Which of 12 selenium-doped crystals has a change in volume per atom of 7.703 % within 0.600 %? To answer this, the change in volume per atom was calculated candidate by candidate using HSE06 in the unnamed plane-wave code.

The distance to the site's neighbours of each candidate, taken from earlier calculations, is listed below.

| candidate | crystal structure | defect | mean distance to neighbours (Å) |
|---|---|---|---|
| MgWO4 | P2/c | Se-doped, cell of 24 atoms | 2.2879 |
| Sc2O3 | C2/m | Se-doped, cell of 45 atoms | 2.5093 |
| Y2Si2O7 | P2_1/m | Se-doped, cell of 44 atoms | 2.1698 |
| Li2O | Pnma | Se-doped, cell of 48 atoms | 2.3414 |
| La2CuO4 | I4/mmm | Se-doped, cell of 35 atoms | 2.7316 |
| MnB2 | P6/mmm | Se-doped, cell of 24 atoms | 2.0112 |
| BaZnSnSb2 | Cmc2_1 | Se-doped, cell of 30 atoms | 3.1653 |
| Ga2O3 | C2/m | Se-doped, cell of 40 atoms | 2.0938 |
| SnS2 | Fd-3m | Se-doped, cell of 24 atoms | 2.5217 |
| ZrTe | WC type | Se-doped, cell of 36 atoms | 2.8247 |
| NbTe2 | C2/m | Se-doped, cell of 27 atoms | 2.5896 |
| TiS | NiAs type | Se-doped, cell of 36 atoms | 2.5380 |

For selenium-doped crystals, earlier results indicate that the change in volume per atom tends to be smaller when the distance to the site's neighbours is larger. This was used to select the next candidate.

Starting with Se-doped MnB2, the change in volume per atom comes out as 15.666 %. To lower the result, a candidate with a larger distance to the site's neighbours was selected: Se-doped Sc2O3, with 2.5093 Å. It gives 3.354 %. A straight line through the last two points reaches the target at a distance to the site's neighbours of about 2.3334 Å. Among the candidates not yet calculated, Se-doped Li2O (2.3414 Å) is closest and yields 7.874 %. This crystal meets the criterion, and the search stops here.